### The hunt for a set band gap among sheets that contain tellurium

Which of 14 sheets that contain tellurium has a band gap of 1.13 eV, within 0.05 eV? Calculations with LAK in VASP, one candidate at a time, can find out. Each candidate's mean nearest-neighbour distance has been calculated before, and the values are listed below.

```
candidate      mean nearest-neighbour distance (Å)
GeBiSbTeSe3                                 2.9034
ScSbTe2Se                                   2.9349
AlTe                                        2.6311
GeSb2Te4                                    3.0187
BiSbTe2Se                                   3.0727
Pt2SnTe3SeS2                                2.5512
W3MoTe8                                     2.7458
GaTe                                        2.6185
InSbTe2Se                                   2.9793
Pt2SnTe2Se2S2                               2.5309
ZrSiTe                                      2.8100
InTe                                        2.8873
GeBiSbTe3Se                                 3.0250
Pt2SnTe4S2                                  2.5804
```

Earlier results for sheets that contain tellurium show that those with a larger mean nearest-neighbour distance mostly have a smaller band gap, which helps guide the choice.

The first candidate is BiSbTe2Se, and its band gap comes out as 1.03 eV.

Below the target, then. Next in line is GeBiSbTe3Se, chosen for its smaller mean nearest-neighbour distance of 3.0250 Å, and it gives 1.03 eV.

Since the value is below the target, InSbTe2Se follows, its mean nearest-neighbour distance of 2.9793 Å being smaller. It returns 0.91 eV.

That result for InSbTe2Se does not fit the rule of thumb, showing that more than mean nearest-neighbour distance is at play. More candidates remain to be tried. To bring the value up, a crystal with a smaller mean nearest-neighbour distance is chosen: GeBiSbTeSe3, at 2.9034 Å. It gives 1.19 eV.

Joining the last two results with a straight line points to a mean nearest-neighbour distance of roughly 2.9197 Å. That makes ScSbTe2Se, with 2.9349 Å, the next choice. It returns 1.10 eV.

This crystal fits, and the search ends here.